Screening films with (11-20) faces that contain copper for a target value of the surface energy

Among 13 films with (11-20) faces that contain copper, one is sought whose surface energy equals 1.977 J/m² within 0.040 J/m². The candidates are calculated one after the other with EAM in LAMMPS.

The table below lists the mean nearest-neighbour distance of each candidate, as obtained in earlier calculations.

| candidate | crystal structure | film | mean nearest-neighbour distance (Å) |
|---|---|---|---|
| AlCuAg2(11-20) | P3m1 | 7.1 Å | 2.66 |
| Al2CuAg(11-20) | R3m | 7.2 Å | 2.66 |
| Al3Cu(11-20) | R-3m | 5.7 Å | 2.58 |
| CoCuPt(11-20) | P3m1 | 5.3 Å | 2.50 |
| AlNiCu(11-20) | P3m1 | 6.7 Å | 2.52 |
| Al7Cu(11-20) | R-3m | 7.1 Å | 2.72 |
| Cu(11-20) | hcp | 7.7 Å | 2.52 |
| Co2Ni3Cu2(11-20) | R3m | 3.7 Å | 2.46 |
| Al2Cu(11-20) | CdI2 type | 4.3 Å | 2.52 |
| TiCu(11-20) | WC type | 5.4 Å | 2.64 |
| CoCu(11-20) | WC type | 6.2 Å | 2.47 |
| Al3Cu3Ag(11-20) | R3m | 6.9 Å | 2.61 |
| Cu4Ag3Pt(11-20) | R3m | 4.1 Å | 2.58 |

Among films with (11-20) faces that contain copper, the surface energy has in earlier results mostly fallen as the mean nearest-neighbour distance rises, and the search is guided accordingly.

Starting with Co2Ni3Cu2(11-20), the calculated surface energy is 2.048 J/m².

The value is too high. Taking CoCu(11-20) next, whose mean nearest-neighbour distance is 2.47 Å and thus larger, gives 1.970 J/m².

This crystal therefore satisfies the condition, and the search ends after two runs.